Calculations with PBEsol in VASP 6.6.1 were used to establish the biaxial strain in the (001) plane at which Hg4TeS3 (I-42m) attained a density of 7.78 g/cm³, with a tolerance of 0.01 g/cm³. The grid of settings comprised -1.2, 0, +1.2 and +2.4 % only.

The first run, at +1.2 %, gave 7.68 g/cm³.
The result was too low. It is known that stretching a crystal usually lowers its density. The search therefore moved to −1.2 %, and this run gave 7.77 g/cm³.
With this result inside the tolerance, the search ended.